The goal is a band gap of 0.65 eV for HfSe2 (CdI2 type), within 0.01 eV. We look for the shear strain between [11-20] and [1-100] that gives it. The runs use r2SCAN+D3(BJ) in VASP 6.6.1. There are runs at 0, +1.12, +2.25 and +3.38 %. Those are the only settings we can use.

At 0 %, the first run gives 0.82 eV. With the extreme setting yielding an excessive value in the first run, the remaining candidates all lie on a single side. The subsequent calculation at +1.12 % returns 0.76 eV.

Use the last two points for a linear estimate. That gives about +3.2 %. The available setting nearest to it is +3.38 %, with 0.65 eV. This is close enough to 0.65 eV. We are done, after three runs.